At which strain along [111] under uniaxial stress does InAs (zinc blende) attain a mean nearest-neighbour distance of 2.672 Å (tolerance 0.001 Å)? This is addressed with PBE calculations performed in Quantum ESPRESSO. Calculations are available only at the following settings: -0.75, 0, +0.75 and +1.5 %.

The first run, at 0 %, gives 2.680 Å.

The current value is too high. Since stretching a crystal usually moves its atoms apart, the next run uses -0.75 % and gives 2.671 Å.

This agrees with the target within the tolerance. The search ends after two runs.